Solution: choosing among films that contain arsenic by electron affinity

We look among 13 films that contain arsenic for one with an electron affinity of 4.479 eV, within 0.030 eV. Each candidate is calculated separately with HSE06 in VASP. Before the calculations, all structures were relaxed with a different method, PBE.

The table below lists the band gap for each candidate, taken from earlier calculations.

| candidate | crystal structure | film | band gap (eV) |
|---|---|---|---|
| Ga2SbAs(11-20) | P3m1 | 8.5 Å | 1.669 |
| In2SbAs(11-20) | R3m | 9.1 Å | 1.216 |
| BeSnAs2(11-20) | R3m | 4.0 Å | 1.437 |
| AlB2AsP2(11-20) | P3m1 | 7.0 Å | 1.508 |
| In2BiAs(110) | – | 10 Å, As at the surface | 0.406 |
| Ga3As2P(010) | Imm2 | 6.0 Å | 1.138 |
| InAs(10-10) | wurtzite | 11.3 Å | 1.107 |
| GaIn2Sb2As(11-20) | P3m1 | 9.0 Å | 1.354 |
| Al2BiAs(11-20) | R3m | 8.6 Å | 1.268 |
| GaIn2As2P(11-20) | P3m1 | 6.3 Å | 1.156 |
| Al2Ga2InAs5(010) | Cm | 8.2 Å | 1.779 |
| GaAlAs2(100) | Pmn2_1 | 8.1 Å | 2.225 |
| In3SbAsP(100) | Imm2 | 11.1 Å | 1.041 |

In earlier work on films that contain arsenic, crystals with a larger band gap mostly had a smaller electron affinity. We rely on this trend, within films that contain arsenic, to pick the next candidate.

For Al2Ga2InAs5(010), the first crystal we calculate, the electron affinity is 3.786 eV. As the value falls short of the target, the next candidate is chosen with a smaller band gap. This is InAs(10-10) (1.107 eV), which yields 4.133 eV. Drawing a straight line through the last two results, we expect the target at a band gap of roughly 0.437 eV. We take In2BiAs(110) (0.406 eV) and obtain 4.450 eV. That makes it the crystal we set out to find.